### Films that contain silicon selected by ionisation energy

Calculations with LDA in GPAW, carried out for one candidate at a time, are used to find which of 16 films that contain silicon has an ionisation energy of 5.971 eV within 0.100 eV. All structures had been relaxed with r2SCAN prior to the calculations reported here. From earlier calculations, the candidates have the following values of band gap.

| candidate | crystal structure | film | band gap (eV) |
|---|---|---|---|
| SiGe2(100) | C2/m | 11.9 Å, H-capped | 1.0 |
| SiGe(010) | Cm | 7.9 Å, H-capped | 1.2 |
| SiGe5(010) | Imm2 | 6.1 Å, H-capped | 1.3 |
| Mg2Si(111) | antifluorite | 11.0 Å | 0.5 |
| Si3N4(0001) | P6_3/m | 7.3 Å | 1.9 |
| SiC(10-10) | wurtzite | 5.3 Å, H-capped | 3.3 |
| TiSi3C4(11-20) | P3m1 | 6.3 Å | 1.1 |
| SiO2(100) | P4_12_12 | 5.0 Å | 6.1 |
| CuSiAsS(11-20) | R3m | 3.8 Å | 1.3 |
| SiGeO4(001) | P-42_1m | 16.8 Å | 0.9 |
| Al2SiGeO7(010) | Cm | 7.8 Å | 2.8 |
| MgSiO3(001) | C2/c | 9.8 Å | 3.1 |
| SnSiO4(010) | Cmmm | 12.9 Å | 1.5 |
| ZrSiC2(11-20) | R3m | 9.9 Å | 0.7 |
| Si5Sn(11-20) | P3m1 | 7.9 Å, H-capped | 1.1 |
| Si2Ge(11-20) | P3m1 | 5.8 Å, H-capped | 1.5 |

For films that contain silicon, previous results show a higher ionisation energy in most cases where the band gap is larger. This relation directs the search.

1. For the first candidate, SiGe2(100), the calculation gives 4.359 eV.
2. The value lies below the target. The search therefore moves to Al2SiGeO7(010), with a larger band gap of 2.8 eV, and obtains 7.543 eV.
3. Joining the two latest results by a straight line gives a band gap of roughly 1.9 eV for the target. Among those left, Si3N4(0001) (1.9 eV) is nearest, and its result is 5.995 eV.

This crystal is therefore the one sought, and the search ends.